At which strain along [100] under uniaxial stress does the volume per atom of Zr3HfO8 (Amm2) come to 11.408 Å³, within 0.004 Å³? Calculations with PBE, carried out in VASP, are used to answer this. The settings for which runs can be made are limited to -3, -2, -1 and 0 %. Values between or beyond these cannot be calculated.

A first run is made at −3 %. It gives 11.380 Å³. With the value too low, the choice of the next setting follows from physics: stretching a crystal usually gives it more volume. The run at −2 % gives 11.405 Å³. The target is thus met within the tolerance, and the search concludes after two runs.